The aim is to find, among 11 films with (11-20) faces, one with an ionisation energy of 6.94 eV, within 0.07 eV. Candidates are calculated one by one with r2SCAN in VASP 6.6.1. All calculations use structures previously relaxed with LDA.

Earlier calculations give the band gap of each candidate:

```json
[
  {"candidate": "LiNbO3(11-20)", "crystal structure": "R3c", "film": "5.1 Å", "band gap (eV)": 3.97},
  {"candidate": "GaInN2(11-20)", "crystal structure": "–", "film": "8 Å, In at the surface", "band gap (eV)": 1.12},
  {"candidate": "ZnCdPF(11-20)", "crystal structure": "P-6m2", "film": "8.1 Å", "band gap (eV)": 1.51},
  {"candidate": "InSb(11-20)", "crystal structure": "wurtzite", "film": "11.4 Å", "band gap (eV)": 1.16},
  {"candidate": "MgZnO2(11-20)", "crystal structure": "R3m", "film": "4.8 Å", "band gap (eV)": 2.46},
  {"candidate": "B3SbAsP(11-20)", "crystal structure": "P3m1", "film": "6.8 Å", "band gap (eV)": 0.52},
  {"candidate": "AlGaSbAs(11-20)", "crystal structure": "P3m1", "film": "8.3 Å", "band gap (eV)": 1.30},
  {"candidate": "Al2AsP(11-20)", "crystal structure": "P3m1", "film": "9.8 Å", "band gap (eV)": 2.04},
  {"candidate": "SrAgAs(11-20)", "crystal structure": "P6_3/mmc", "film": "6.7 Å", "band gap (eV)": 0.16},
  {"candidate": "Ba2PCl(11-20)", "crystal structure": "R-3m", "film": "11.4 Å", "band gap (eV)": 1.01},
  {"candidate": "NaSnP(11-20)", "crystal structure": "P6_3mc", "film": "5.8 Å", "band gap (eV)": 1.10}
]
```

In earlier results for films with (11-20) faces, those with a larger band gap mostly have a higher ionisation energy. The choice of candidate follows this trend.

1. Candidate one is GaInN2(11-20), at 5.50 eV.
2. This is too low, so the next candidate has a larger band gap: MgZnO2(11-20), at 2.46 eV. It gives 5.58 eV.
3. Below the target. Next is LiNbO3(11-20), whose band gap is larger at 3.97 eV, giving 6.91 eV.

With this result, the crystal sought is found after three runs.